### Finding the biaxial strain in the (0001) plane that gives AlGa5As6 (P3m1) a chosen strain normal to the plane

I tried to determine the biaxial strain in the (0001) plane at which AlGa5As6 (P3m1) reaches a strain normal to the plane of 0.54 %, allowing a deviation of 0.10 %. All runs were done with PET-OMAD-S in UPET 0.3.1. Only -2.4, -1.2, +1.2 and +2.4 % could be used as settings in my runs.

The first calculation was at −2.4 %, and the result was 1.24 %.

Because a crystal that is stretched in a plane usually gets thinner across it, and my value was too high, I tried −1.2 % next and obtained 0.60 %.

The result is within the tolerance, which ended the search after two runs.